At which pressure does TaNbSe3 (P2_1/m) reach a density of 8.646 g/cm³, within 0.030 g/cm³? We answer that by running PBE calculations in VASP 6.6.1. The runs are limited to 0, 2, 4 and 6 GPa, with nothing in between.

The first run, at 0 GPa, gives 8.241 g/cm³. The value so far is too low, and we know that pressure raises the density. That points us to 2 GPa, which gives 8.470 g/cm³. The linear estimate from the last two runs puts the target at about 3.5 GPa. At 4 GPa, the nearest option, we get 8.662 g/cm³. That lands inside the tolerance around the target of 8.646 g/cm³, so we stop.